Worked exercise: searching crystals of two elements for a given longitudinal speed of sound

Calculations with r2SCAN in VASP, one candidate at a time, are used to find which of 9 crystals of two elements has a longitudinal speed of sound of 6.005 km/s, within 0.090 km/s.

Earlier calculations give the volume per atom of each candidate, listed in the table below.

\begin{tabular}{lrr}
\hline
candidate & structure & volume per atom (Å³) \\
\hline
BeSe & zinc blende & 17.245 \\
CsCl & rock salt & 43.001 \\
NbCd3 & Cu3Au type & 19.592 \\
TaAl3 & I4/mmm & 15.621 \\
RuGe & CsCl type & 13.690 \\
ZrPd3 & Cu3Au type & 16.022 \\
PtSi & Pnma & 15.091 \\
AlN & P6\_3/mmc & 9.681 \\
ZnS & zinc blende & 19.564 \\
\hline
\end{tabular}

For crystals of two elements, earlier results suggest that the longitudinal speed of sound tends to be lower when the volume per atom is larger. We let this guide the search. We start with ZnS. The calculation gives 5.468 km/s. The value falls short, which points to a crystal with a smaller volume per atom. For BeSe (volume per atom 17.245 Å³) the calculation yields 6.056 km/s. That matches the target of 6.005 km/s, and the search is complete.